We sought, among 10 crystals that contain magnesium, one with a formation energy of −2.037 eV/atom, within 0.070 eV/atom. The formation energy was calculated for one candidate at a time, using PBEsol in GPAW 26.7.0. Below, the candidates are listed together with their mean nearest-neighbour distance, taken from earlier calculations.

```
candidate,mean nearest-neighbour distance (Å)
MgCu2O3 (Pmmn),1.94
LiMgPdSn (P-42m),2.77
MgHgF3 (cubic perovskite),2.17
MgCoO2 (P4/mmm),1.96
MgZnTe2 (P-4m2),2.68
MgCd2HgTe4 (Cm),2.79
MgCdSe2 (Pmc2_1),2.58
Mg2TiB6 (Cmmm),1.97
MgCdSe2 (R3m),2.59
BaMgGe (P4/nmm),3.03
```

Earlier results for crystals that contain magnesium show that those with a larger mean nearest-neighbour distance mostly have a higher formation energy, and this trend guided the choice of candidates.

With BaMgGe as the first candidate, the formation energy is −0.565 eV/atom. Being too high, the value calls for a smaller mean nearest-neighbour distance. For MgHgF3, with 2.17 Å, the result is −2.386 eV/atom. The result falls short of the target. Moving to a larger mean nearest-neighbour distance, we calculated MgCdSe2 (Pmc2_1) (2.58 Å) and obtained −0.889 eV/atom. With the results in hand and the search rule applied, the wanted crystal is expected to have a mean nearest-neighbour distance between 2.17 Å and 2.58 Å. Among the candidates not yet tried, none lies in that range, and the search therefore ends here. The closest value was found for MgHgF3, namely −2.386 eV/atom.